**A target elastic constant C11 among crystals that contain palladium**

One at a time, 13 crystals that contain palladium are calculated with PBE in VASP 6.6.1 until one gives an elastic constant C11 of 199.98 GPa within 9.00 GPa. Earlier calculations give the formation energy of each candidate, as listed below.

```
candidate     structure  formation energy (eV/atom)
YPdBi      half-Heusler                     −0.9470
SrGa2Pd2         I4/mmm                     −0.6970
LiPd          CsCl type                     −0.4196
FePd             P4/mmm                     −0.0555
YZnAlPd           F-43m                     −0.6137
Al2AgPd         Heusler                     −0.4416
Zn2NiPd          P4/mmm                     −0.3783
CoPdSiGe           P4mm                     −0.2835
MnPd3        Cu3Au type                     −0.2305
Co3PdSi4             R3                     −0.4942
Pd8PI               P-4                     −0.1695
LiMgAuPd          F-43m                     −0.5341
Fe3Pd2Pt         P4/mmm                     −0.1157
```

Among crystals that contain palladium, a higher formation energy has mostly gone with a higher elastic constant C11 in earlier results. The choice of candidates follows this trend.

The calculation for Zn2NiPd comes first and returns 138.72 GPa. Next is MnPd3, whose formation energy of −0.2305 eV/atom is higher. Its result is 197.01 GPa. This identifies the crystal sought, which concludes the search.